## Screening crystals of space group R3c for a target value of formation energy

The task is to find one of 8 crystals of space group R3c whose formation energy is -1.29 eV/atom, within 0.04 eV/atom. The formation energy is obtained from calculations with PBE in VASP, made for a single candidate at a time. Earlier calculations provide the mean nearest-neighbour distance for every candidate, as collected below.

\begin{tabular}{lr}
\hline
candidate & mean nearest-neighbour distance (Å) \\
\hline
AlFeO3 & 1.9090 \\
LiAgH3 & 1.9180 \\
KAgBr3 & 2.8613 \\
CrInO3 & 2.0220 \\
CrGaO3 & 1.9538 \\
Zr3CN & 2.2841 \\
MgTiO3 & 1.9000 \\
NaTaS3 & 2.4129 \\
\hline
\end{tabular}

Previous calculations on crystals of space group R3c indicate that the formation energy is mostly higher where the mean nearest-neighbour distance is larger. This relation, limited to crystals of space group R3c, is used to choose the next candidate.

1. A first calculation, for LiAgH3, gives 0.07 eV/atom.
2. To bring the result down, a crystal with a smaller mean nearest-neighbour distance is chosen, namely MgTiO3 at 1.9000 Å, and it yields -2.96 eV/atom.
3. The value is below the target, and the next candidate is therefore AlFeO3, whose mean nearest-neighbour distance of 1.9090 Å is larger. Its result is -2.04 eV/atom.

With the value of -2.04 eV/atom for AlFeO3 as the nearest result, the search has reached its end. What has been computed so far, read together with the rule that shaped the search, requires a mean nearest-neighbour distance between 1.9090 Å and 1.9180 Å. Among the candidates still untried, none has a mean nearest-neighbour distance in that range.